For ZnTe (zinc blende), the volume per atom depends on the share of Zn replaced by Hg. Runs with r2SCAN+SOC in the unnamed plane-wave code are used to find where it equals 28.70 Å³, within 0.30 Å³. Calculations can be run only at the settings 0, 25, 50, 75 and 100 %.

We begin at 25 %. The result is 30.11 Å³. The first result is too high. A second run at 75 % is needed to see the trend, and it gives 33.39 Å³. The last two runs define a straight line. It meets the target at roughly 4 %, so the next run is at 0 %. The value is 28.58 Å³. This lies within the tolerance. The search ends here.